Among 8 crystals of space group Pm, I search for a minimum direct gap of 1.62 eV within 0.05 eV, using LAK in VASP for one candidate after another. I used structures that had been relaxed beforehand with rev-vdW-DF2. The table gives the known mean atomic mass of each candidate.

| candidate | mean atomic mass (u) |
|---|---|
| Ge4TeSe2S | 76.0 |
| Ge3SnS4 | 58.1 |
| WMoO6 | 47.0 |
| Pb4TeSe2S | 143.3 |
| Ge8Se7S | 72.9 |
| GeSnSeS | 75.6 |
| Sn4TeSe2S | 99.1 |
| Ge3SnO4 | 50.1 |

In earlier results for crystals of space group Pm, the minimum direct gap mostly falls as the mean atomic mass rises, so a higher mean atomic mass points to a smaller minimum direct gap. I picked candidates on that basis.

The first candidate is GeSnSeS, with a minimum direct gap of 1.17 eV. The result is too low. I move to a lower mean atomic mass and try Ge3SnS4 (58.1 u), which gives 1.61 eV. This crystal meets the target of 1.62 eV, which ends the search.